For Ag2PbAsI (P3m1), the biaxial strain in the (0001) plane is sought at which the in-plane stress equals -1.023 GPa, with a tolerance of 0.100 GPa. The values are obtained from calculations with PBEsol in GPAW 26.7.0. Calculations can be performed only at the following settings: -1.5, -0.75, +0.75 and +1.5 %.

The search begins at +1.5 %, where the result is 0.958 GPa. The result so far is too high. The relation that more stretching needs more tensile stress determines the side on which the search continues, and the calculation at -0.75 % yields -0.494 GPa. A linear estimate based on the last two results places the target near -1.57 %. The run is therefore made at -1.5 %, the closest available setting, and yields -0.997 GPa. The value falls within the accepted tolerance, which brings the search to an end after three runs.